Which of the crystals that contain platinum has the wanted density

The task is to find, among 16 crystals that contain platinum, a crystal with a density of 9.83 g/cm³, give or take 0.40 g/cm³. We compute the candidates one by one with PET-OMat-S in UPET. For all candidates, the mean atomic mass is known in advance:

| candidate | mean atomic mass (u) |
|---|---|
| CoCu2Pt (P4mm) | 95.3 |
| FeNi6Pt (Fm-3m) | 75.4 |
| Mn2Ni5Pt (Pmmm) | 74.8 |
| In2Pt (I4/mcm) | 141.6 |
| ZnPt6Sn (P4/mmm) | 169.3 |
| VPt4 (I4/m) | 166.3 |
| HgPdPtTe3 (C2/m) | 147.5 |
| NiCuPt (half-Heusler) | 105.8 |
| PtWMo2 (P4/mmm) | 142.7 |
| Ni3Pt (Pmmm) | 92.8 |
| Ti2NiPtSi2 (Pmn2_1) | 67.6 |
| Al6Cu3PtRu2 (P4/mmm) | 62.5 |
| Mn3FeNi3Pt (P-4m2) | 74.0 |
| MnAl5Co2CuPt (Pm) | 56.6 |
| FeCoNi5Pt (P4/mmm) | 75.4 |
| Ti4PdPt3Si8 (Pm) | 69.2 |

Among crystals that contain platinum, mean atomic mass and density mostly rise together: a higher mean atomic mass tends to mean a higher density. This guides our choice.

First candidate: FeNi6Pt, with 10.78 g/cm³.

Too high. Next is Al6Cu3PtRu2, whose mean atomic mass is lower, at 62.5 u. The result is 7.60 g/cm³.

A line through the last two points suggests a mean atomic mass of roughly 71.5 u. Among those left, Ti4PdPt3Si8 is closest at 69.2 u and gives 7.27 g/cm³.

Ti4PdPt3Si8 does not follow the rule of thumb and lands further off. The mean atomic mass is not the whole story. We go on. Since the result is too low, the next candidate has a higher mean atomic mass: Mn2Ni5Pt, at 74.8 u, giving 10.41 g/cm³.

The value is above the target. We move to a lower mean atomic mass and try Mn3FeNi3Pt (74.0 u), which gives 10.00 g/cm³.

That matches 9.83 g/cm³. The search ends after five runs.